The search concerns 16 crystals that contain indium, and the goal is a Debye temperature of 613 K, within 20 K. With MACE-MPA-0 in MACE, the candidates are calculated one at a time. As a starting point, the mean nearest-neighbour distance of each candidate is taken from earlier calculations and shown in the table.

| candidate | mean nearest-neighbour distance (Å) |
|---|---|
| Al2Ga2InP5 (Cm) | 2.40 |
| In2Ni3Ag (P-6m2) | 2.61 |
| Al2GaInSe6 (Cm) | 2.46 |
| Al5InN6 (P31m) | 1.92 |
| Al3In2Sb4As (Imm2) | 2.67 |
| LiInSi (half-Heusler) | 2.71 |
| GaIn5SbAs5 (P3m1) | 2.65 |
| ZnIn2O4 (spinel) | 2.10 |
| Y3Sc2InN6 (C2/m) | 2.31 |
| GaInTe2 (P4/mmm) | 3.05 |
| Mg2Al3InO8 (Cm) | 1.93 |
| In2AsP (P3m1) | 2.61 |
| Y3InO (Pm-3m) | 2.61 |
| MgInPO5 (P2_1/c) | 1.72 |
| InAu2Sb (Pmmn) | 2.85 |
| Zn2InPN4 (I-4) | 1.84 |

Within crystals that contain indium, earlier results show the Debye temperature mostly falling as the mean nearest-neighbour distance rises, so that a larger mean nearest-neighbour distance points to a lower Debye temperature. This guides the selection. We begin with In2Ni3Ag, which gives 287 K. Since the value falls short of the target, the search moves to Mg2Al3InO8, whose mean nearest-neighbour distance of 1.93 Å is smaller. Its result is 627 K. With this result inside the tolerance, the search among the crystals stops here.